# Candidates among crystals of space group Pm for a set volume per atom

Among 10 crystals of space group Pm, we look for one with a volume per atom of 24.514 Å³ ± 0.600 Å³. Candidates are calculated one by one with r2SCAN in VASP.

The mean atomic mass of each candidate is already known:

```
candidate     mean atomic mass (u)
Si2Ge3SnPbC                     76
Zr4GeSb7                       107
In4BiSbP2                      106
KAuH2S2                         50
Si5Ge11                         59
CdSnPbS3                        89
Ni3PtSi3Ge                      66
ScGeSnSb3Te8                   116
Si3Ge3Sn2                       67
Zr2NiPtSi4                      69
```

Earlier results for crystals of space group Pm show that those with a higher mean atomic mass mostly have a larger volume per atom. This guides the choice.

The first calculation, for Si5Ge11, gives a volume per atom of 21.845 Å³.

To raise the value, the next choice has a higher mean atomic mass: Zr2NiPtSi4, with 69 u, giving 15.873 Å³.

The result for Zr2NiPtSi4 moved away from the target, against the rule of thumb, so the mean atomic mass is not all that counts. The search continues. Since the value falls short of the target, we pick In4BiSbP2, with a higher mean atomic mass of 106 u. Its result is 30.972 Å³.

A straight line through the two latest results reaches the target at a mean atomic mass near 90 u. CdSnPbS3 has the closest mean atomic mass of the remaining crystals, 89 u, and yields 24.504 Å³.

This is the crystal the search was looking for. It took four runs.